# Density of states near the Fermi level of FeO (rock salt) as a function of share of Fe replaced by Mg

Target: a density of states near the Fermi level of 0.32 states/eV per atom ± 0.02 states/eV per atom for FeO (rock salt). Parameter varied: share of Fe replaced by Mg. Method: r2SCAN, VASP. Calculations can be carried out at the following settings only: 0, 25, 50 and 75 %.

The first run is made at 0 % and gives 0.67 states/eV per atom. The first run used an end setting of the range and its result was too high, so only settings on one side remain. The next is 50 %, which gives 0.51 states/eV per atom.

Not far enough yet. The next setting, 75 %, lies further in the same direction and returns 0.33 states/eV per atom. With this result inside the tolerance, the search is concluded.